Biaxial strain in the (0001) plane required for a target mean nearest-neighbour distance in HfSnSe3S (P3m1)

Target: a mean nearest-neighbour distance of 2.638 Å for HfSnSe3S (P3m1), to within 0.003 Å. Variable: biaxial strain in the (0001) plane. Calculations: PBE+D3(BJ), VASP 6.6.1. Calculations are available only at -3, -1.5, 0, +1.5 and +3 %.

Starting at +1.5 %, the value obtained is 2.664 Å. It is known that stretching a crystal usually moves its atoms apart. As the value so far is too high, the search continued with -1.5 %. The result was 2.637 Å. This satisfies the tolerance for the target value 2.638 Å, and the search ends after two runs.